**Finding the share of Hf replaced by Zr that gives BaSrHf2O6 (P4/mmm) a set lattice parameter a**

At which share of Hf replaced by Zr does BaSrHf2O6 (P4/mmm) reach a lattice parameter a of 4.142 Å, within 0.002 Å? PBEsol calculations in VASP 6.6.1 answer this. Runs are possible only at 0, 25, 50, 75 and 100 %.

The run at 100 % comes out at 4.162 Å. With the extreme setting the value is too high, which leaves settings on one side only. 50 % comes next and gives 4.143 Å. This matches 4.142 Å within the tolerance. The search ends after two runs.